This example searches 10 crystals with the rock-salt structure for a density of 2.5 g/cm³, within 0.2 g/cm³. Using MACE 0.3.16 with MACE-MPA-0, we calculate the candidates one by one.

The following table lists the candidates together with their mean atomic mass, which is already known.

\begin{tabular}{lr}
\hline
candidate & mean atomic mass (u) \\
\hline
GdS & 94.7 \\
HgTe & 164.1 \\
AlSe & 53.0 \\
LaTe & 133.3 \\
ScSe & 62.0 \\
BiTe & 168.3 \\
RbH & 43.2 \\
BiSb & 165.4 \\
NaBr & 51.4 \\
MgS & 28.2 \\
\hline
\end{tabular}

In earlier results for crystals with the rock-salt structure, the mean atomic mass and the density have mostly risen together, so that a higher mean atomic mass usually means a higher density. We follow this pattern when choosing the next candidate.

For the first candidate, BiSb, the density is 8.4 g/cm³. This is above the target. A lower mean atomic mass should help. MgS has a mean atomic mass of 28.2 u, and its result is 2.6 g/cm³. For MgS we obtain 2.6 g/cm³, which meets the target. In total the search needed two runs.